Using Quantum ESPRESSO with PBE, the maximum gap near the Fermi level is calculated for one of 11 point defects in crystals that contain silicon after another, until one comes within 0.100 eV of 2.054 eV. Earlier calculations already give the distance to the site's neighbours for every candidate, as listed here.

| candidate | crystal structure | defect | mean distance to neighbours (Å) |
|---|---|---|---|
| ZrSiC2 | P3m1 | 8.33% Nb | 2.0567 |
| Si3N4 | I-43d | 8.33% Al | 1.8711 |
| SiO2 | P4_12_12 | B-doped, cell of 24 atoms | 1.4623 |
| Y2SiGeO7 | Cm | Cl-doped, cell of 33 atoms | 2.5474 |
| Si3Ge3N8 | R-3m | Sb-doped, cell of 28 atoms | 2.0182 |
| Si2PbC3 | Imm2 | Ga-doped, cell of 30 atoms | 2.0447 |
| HfSiC2 | Cm | 10% Sc | 2.1553 |
| Si3GeO8 | P2/m | 16.7% B | 1.9631 |
| SiC | P6_3mc | Al-doped, cell of 32 atoms | 1.9851 |
| SiGe3O8 | P2/m | 12.5% N | 1.8974 |
| CdSiO3 | R32 | Li-doped, cell of 40 atoms | 1.9004 |

In earlier results for point defects in crystals that contain silicon, the ones with a larger distance to the site's neighbours mostly had a smaller maximum gap near the Fermi level. This serves as a guide for the search.

The first candidate is ZrSiC2 with 8.33% Nb, and its maximum gap near the Fermi level comes out as 0.808 eV.

That is too low, so the next candidate has a smaller distance to the site's neighbours: Si3N4 with 8.33% Al, with 1.8711 Å. It gives 3.928 eV.

From a straight line through the last two points, the target corresponds to a distance to the site's neighbours of roughly 1.9826 Å. Among the remaining crystals, Al-doped SiC with 1.9851 Å comes closest. It gives 2.051 eV.

That is close enough to 2.054 eV, which makes this the crystal the search was after.